Which of 11 crystals of four elements has a minimum direct gap of 1.009 eV, within 0.050 eV? To find out, the minimum direct gap is calculated with TPSS in VASP, one candidate at a time. The crystal structures used here had previously been brought to equilibrium with PBE+D3(BJ).

For every candidate, the mean atomic mass is known in advance and given in the following table.

<table>
<tr><th>candidate</th><th>structure</th><th>mean atomic mass (u)</th></tr>
<tr><td>GaTlSeS</td><td>P3m1</td><td>96</td></tr>
<tr><td>BiSb3Te2Se4</td><td>Pm</td><td>115</td></tr>
<tr><td>CdMoTeO6</td><td>P-42_1m</td><td>48</td></tr>
<tr><td>AlB3PN3</td><td>P3m1</td><td>17</td></tr>
<tr><td>Ga3InSe2S2</td><td>P3m1</td><td>68</td></tr>
<tr><td>WMoSe2S2</td><td>Cm</td><td>84</td></tr>
<tr><td>BiSbTeSe2</td><td>R-3m</td><td>123</td></tr>
<tr><td>InBi2SbS6</td><td>Cm</td><td>85</td></tr>
<tr><td>GaB3PN3</td><td>Pmm2</td><td>22</td></tr>
<tr><td>WMoSe2S2</td><td>P3m1</td><td>84</td></tr>
<tr><td>GaB3PN3</td><td>P3m1</td><td>22</td></tr>
</table>

The choice is guided by a trend seen in earlier results for crystals of four elements: those with a higher mean atomic mass mostly have a smaller minimum direct gap.

The calculation begins with BiSbTeSe2 and returns 0.382 eV.

That is too low, so the next candidate should have a lower mean atomic mass: InBi2SbS6, with 85 u. It gives 0.975 eV.

This result is close enough to the target of 1.009 eV, which makes this crystal the one sought.